Crystals of space group P4mm: a search by minimum optical phonon frequency

Our task is to find, among 10 crystals of space group P4mm, a crystal whose minimum optical phonon frequency is 127 cm⁻¹, within 3 cm⁻¹. We use PBEsol in VASP and calculate one candidate after another.

Earlier calculations give us the bulk modulus of every candidate, listed here:

| candidate | bulk modulus (GPa) |
|---|---|
| Na2Ag2TeSe | 37 |
| TaAlCoRu | 225 |
| NbCuPtRu | 245 |
| MnCdCoSi | 154 |
| AlGaNiPd | 172 |
| Li2Cu2TeSe | 49 |
| MnFeNiPt | 197 |
| Na2Zn2SiSe | 39 |
| NbReW2 | 304 |
| Ca2ZrTiO6 | 109 |

Earlier results tell us something useful about crystals of space group P4mm: when the bulk modulus is higher, the minimum optical phonon frequency is mostly higher as well. This guides which candidate we pick.

Our first candidate, Li2Cu2TeSe, gives 50 cm⁻¹.

That is too low, so next we try a crystal with a higher bulk modulus: NbCuPtRu, whose bulk modulus is 245 GPa. It gives 130 cm⁻¹.

That is the crystal we wanted. The search ends here.